At which biaxial strain in the (0001) plane does the volume per atom of Ga3InO6 (R3) reach 10.44 Å³? We allow a tolerance of 0.02 Å³ and find the answer with PBEsol calculations in VASP. The settings available to us are limited to -1.2, 0, +1.2 and +2.4 %, so the search has to stay within these values.

The search starts at +2.4 %, where the result is 10.73 Å³.

The value so far is too high. We know that stretching a crystal usually gives it more volume, so the next setting should lie on the side this points to. We try 0 %, which gives 10.43 Å³.

This is close enough to the target of 10.44 Å³, so the search ends after two runs.